Which of 12 crystals that contain silicon has a density of 3.3 g/cm³, within 0.4 g/cm³? This is answered by calculating the density of one candidate at a time, with PET-OMat-S in UPET 0.3.1.

For every candidate, the mean atomic mass is already known. It is given in the following table.

```
candidate     structure  mean atomic mass (u)
Pt4SiGe        I4_1/amd                146.84
Ti2NiSi           I-4m2                 45.63
VSi         zinc blende                 39.51
ZnSiSb2            P3m1                 84.25
CoPdSi2          Pmc2_1                 55.38
La2CoPdSi4         Amm2                 69.44
CoPdSi            P-62m                 64.48
PtIrSiGe         Pmn2_1                122.00
CaSi2         CdI2 type                 32.08
CaGaNi2Si          I4mm                 51.05
MgAl3Si8           R-3m                 27.49
Mg2Si2As3P           C2                 45.06
```

For crystals that contain silicon, the mean atomic mass and the density have mostly risen together in earlier results. Those with a higher mean atomic mass tend to have a higher density, and this guides the choice.

First, MgAl3Si8 is calculated. Its density is 2.5 g/cm³. That is below the target. The next candidate therefore has a higher mean atomic mass: CaSi2, at 32.08 u, which gives 2.5 g/cm³. Too low, so the next choice is Mg2Si2As3P, whose mean atomic mass is higher (45.06 u). The result is 3.2 g/cm³. This crystal fits the search, and no further candidates are needed.